Using PBEsol in the unnamed code, we calculate the elastic constant C33 of 11 crystals of space group R3m that contain selenium one by one until one reaches 72 GPa, within 3 GPa.

The following table collects the volume per atom of the candidates from earlier calculations.

```
candidate,volume per atom (Å³)
Hg5TeSeS3,27.7
Mg2TeSe,29.6
Cd5TeSeS3,27.1
Al4CdAs4Se,23.7
MgGaInSe4,25.3
Mg2Zn2TeSe3,25.7
CdPbTeSe,27.6
MgBe3SeS3,16.7
Zn5TeSeS3,21.5
CuGeAsSe,21.4
Hg5Te2Se3,31.1
```

For crystals of space group R3m that contain selenium, previous results suggest a simple guide: where the volume per atom is larger, the elastic constant C33 is mostly lower. The candidates are picked with this in mind.

First calculated is Zn5TeSeS3, and the result is 129 GPa. That is too high, so the next candidate has a larger volume per atom: Hg5TeSeS3, with 27.7 Å³. It gives 85 GPa. A straight line through the last two results puts the target at a volume per atom of about 29.5 Å³. Of the candidates left, Mg2TeSe comes nearest (29.6 Å³), and it gives 67 GPa. The search stops here without a result. Applied to the results so far, the rule used in this search narrows the volume per atom of the wanted crystal to the interval from 27.7 Å³ to 29.6 Å³. No untried candidate lies in that interval. The closest computed value is 67 GPa, which is that of Mg2TeSe.